To find the biaxial strain in the (0001) plane at which LiBiO3 (R-3c) has a minimum direct gap of 0.638 eV (within 0.010 eV), calculations were run with PBE using Quantum ESPRESSO 7.5. Calculations exist at -2, -1, 0, +1 and +2 %. Settings in between were not run.

The search starts at -1 %, where the result is 0.705 eV.

This is too high. With one run it is not yet clear which way to go, so a second run is made at +1 %. It gives 0.585 eV.

From a straight line through the last two points, the target lies at about +0.1 %. The run at 0 %, which is closest to that, gives 0.642 eV.

The result is within the tolerance, so the search stops here.